Which of these 9 sheets that contain titanium reaches an energy above the bulk of 0.32 J/m², within 0.01 J/m²? We find out by running MACE-MPA-0+D3(BJ) in MACE on one candidate after another.

From earlier calculations we already know the mean nearest-neighbour distance of each candidate:

| candidate | form | mean nearest-neighbour distance (Å) |
|---|---|---|
| TiZnAs2S8 | single layer | 2.2180 |
| Ti2BrN2Cl | single layer | 2.1802 |
| HfTiAs2Br2 | 2 layers | 2.6081 |
| TiSn2Se2S4 | 2 layers | 2.5290 |
| TiNiCl6 | single layer | 2.3665 |
| ZrTiSn2S8 | 2 layers | 2.4861 |
| HfTiN2Cl2 | 2 layers | 2.1823 |
| ZrHf2TiS8 | 2 layers | 2.4943 |
| TiS5 | 3 layers | 2.2465 |

For sheets that contain titanium, earlier results suggest a simple rule: a larger mean nearest-neighbour distance mostly means a higher energy above the bulk. We follow it here.

The first candidate, HfTiAs2Br2, comes out at 0.52 J/m². Since the result is above the target, we pick TiS5, with a smaller mean nearest-neighbour distance of 2.2465 Å. Result: 0.37 J/m². Too high, so we move to a smaller mean nearest-neighbour distance and try Ti2BrN2Cl (2.1802 Å), which gives 0.32 J/m². Close enough to 0.32 J/m². This crystal is the one we were after.